# Protocol: finding a chosen band gap within a set of crystals that contain germanium

This experiment searches 11 crystals that contain germanium for a band gap of 0.49 eV, allowing 0.08 eV either way. Each candidate is calculated separately with LDA, using CP2K. Earlier calculations give the volume per atom for every candidate, as the following table shows.

| candidate | structure | volume per atom (Å³) |
|---|---|---|
| SiGeSnN4 | I2_12_12_1 | 11.43 |
| SiGe2Sn3 | P3m1 | 26.80 |
| Si3Ge2C | P3m1 | 16.78 |
| Ge3Sn | R3m | 24.58 |
| HgGeTeSe | P4/mmm | 24.13 |
| ZnGeO3 | R3c | 9.27 |
| ScInGe2Te5 | P3m1 | 27.59 |
| Si3Ge3N8 | R3 | 10.13 |
| SiGe7 | Cm | 21.49 |
| Si2Ge | C2/m | 20.24 |
| GeSn2N4 | I-42d | 13.01 |

In earlier results for crystals that contain germanium, those with a larger volume per atom mostly had a smaller band gap. This trend is used to decide which candidate to try next.

ScInGe2Te5 is calculated first, and its band gap is 0.00 eV. The value is too low, so the search turns to a smaller volume per atom: Ge3Sn, at 24.58 Å³, gives 0.00 eV. Since the value is too low, the next crystal should have a smaller volume per atom. The choice is SiGe7, at 21.49 Å³, and it yields 0.39 eV. Joining the last two results by a straight line gives a volume per atom of roughly 20.70 Å³ for the target. The nearest candidate left is Si2Ge (20.24 Å³), and it gives 0.48 eV. This crystal is the one that was looked for, so the search ends here.